The target is a Debye temperature of 239.24 K for SrCl2 (fluorite), within 0.40 K, and the setting to be found is the pressure. All runs use PBEsol in VASP. The available settings are limited to 0, 0.5, 1 and 1.5 GPa, and no runs are possible between or beyond them.

We start at 1 GPa, which gives 244.53 K. The value is above the target. With only one run it is not yet clear which direction lowers it, so the next run is at 0.5 GPa, which gives 241.84 K. Drawing a straight line through the last two results gives about 0.02 GPa for the target. The closest setting that can be run is 0 GPa. It gives 238.97 K. The value falls within the tolerance of the target, which completes the search in three runs.